Searching crystals of three elements for a chosen transverse speed of sound

We look for a crystal among 11 crystals of three elements with a transverse speed of sound of 1.268 km/s, to within 0.100 km/s. Each candidate is calculated separately, using SevenNet-l3i5+D3(BJ) in SevenNet. Earlier calculations give the mean nearest-neighbour distance of each candidate, listed in the table below.

| candidate | structure | mean nearest-neighbour distance (Å) |
|---|---|---|
| GaAgTe2 | I-42d | 2.6692 |
| Mg2Ga2O5 | P2_1/m | 1.8759 |
| Sc4InN5 | C2/m | 2.2315 |
| ZrGeO4 | I4_1/amd | 1.8227 |
| NbRhSi | half-Heusler | 2.5292 |
| Sc5Al3N8 | R-3m | 2.1309 |
| Al4SbAs3 | P3m1 | 2.4866 |
| ScInO3 | R-3 | 2.0845 |
| NbRhPb | half-Heusler | 2.7006 |
| La5AlO9 | R3 | 2.1684 |
| Lu3YO6 | Pm | 2.2084 |

For crystals of three elements, earlier results suggest that the transverse speed of sound is mostly lower when the mean nearest-neighbour distance is larger. The choice of candidates follows this trend. The search begins with Sc5Al3N8, whose transverse speed of sound is 5.244 km/s. That is too high, so the next candidate has a larger mean nearest-neighbour distance: NbRhPb, with 2.7006 Å. It gives 0.914 km/s. Drawing a straight line through the last two results, we expect the target near a mean nearest-neighbour distance of 2.6540 Å. The closest remaining candidate is GaAgTe2 at 2.6692 Å, which gives 1.206 km/s. This is the crystal the search was looking for.